To identify which of 8 crystals of space group R-3 had a basal-plane thermal expansion coefficient at 300 K of 13.5 ×10⁻⁶/K within 1.0 ×10⁻⁶/K, the candidates were calculated individually with PBEsol in VASP 6.6.1. The following table records the Debye temperature of the candidates, taken from calculations made earlier.

```json
[
  {"candidate": "AlGaF6", "elastic Debye temperature (K)": 533.93},
  {"candidate": "CaMgGe2O6", "elastic Debye temperature (K)": 561.72},
  {"candidate": "MgSiO3", "elastic Debye temperature (K)": 922.21},
  {"candidate": "AlInF6", "elastic Debye temperature (K)": 401.73},
  {"candidate": "MgGeO3", "elastic Debye temperature (K)": 697.04},
  {"candidate": "GaInF6", "elastic Debye temperature (K)": 350.08},
  {"candidate": "LiNbO3", "elastic Debye temperature (K)": 447.59},
  {"candidate": "CaMgSi2O6", "elastic Debye temperature (K)": 727.23}
]
```

The choice of candidates was guided by earlier results for crystals of space group R-3, in which the basal-plane thermal expansion coefficient at 300 K was mostly smaller where the Debye temperature was higher.

The first calculation, for GaInF6, yielded 34.1 ×10⁻⁶/K.

Being too high, the result led to the choice of MgGeO3, a crystal with a higher Debye temperature of 697.04 K, which yielded 6.7 ×10⁻⁶/K.

A linear estimate based on the last two results gave a Debye temperature of about 610.93 K. The candidate CaMgGe2O6, with 561.72 K, was closest and resulted in 7.3 ×10⁻⁶/K.

To raise the result, a candidate with a lower Debye temperature was selected, namely LiNbO3 (447.59 K). It gave 13.6 ×10⁻⁶/K.

This crystal matched the target of 13.5 ×10⁻⁶/K, and the search ended after four runs.